Using VASP with PBEsol, several runs were made to find the biaxial strain in the (001) plane at which CuAg5Sn2 (Pmm2) has a strain normal to the plane of -1.592 %, allowing a difference of 0.400 %. Only a fixed set of settings is available for the runs, namely -3, -1.5, +1.5 and +3 %.

Starting at -3 %, the calculated value is 4.584 %. Because a crystal that is stretched in a plane usually gets thinner across it, and the value at this point is too high, it makes sense to move to -1.5 %. This run gave 2.149 %. Following a straight line through the last two points, the target should be reached at about +0.8 %. At +1.5 %, the closest setting available, the result is -1.597 %. The result is within the tolerance, so the search is complete after three runs.

The table below lists all the runs described above, in the order in which they were made.

| strain (%) | normal strain (%) |
|---|---|
| -3 | 4.584 |
| -1.5 | 2.149 |
| 1.5 | -1.597 |